Exercise: at which strain along [1-100] under uniaxial stress does the mean nearest-neighbour distance of ZrTaWC3 (P-3m1) reach 2.2131 Å, within 0.0009 Å? We answer this with PET-MAD-S 1.6 calculations in UPET 0.3.1. Consider only -2.4, -1.6, -0.8 and 0 %, since runs at any other setting are not possible here.

The run at -1.6 % returns 2.2189 Å. The current result is too high. It is known that stretching a crystal usually moves its atoms apart. The search therefore moves to -2.4 %, which gives 2.2130 Å.

The value is accepted. In total, two runs were made. An interpolation between the calculated points places an exact 2.2131 Å at roughly -2.386 %.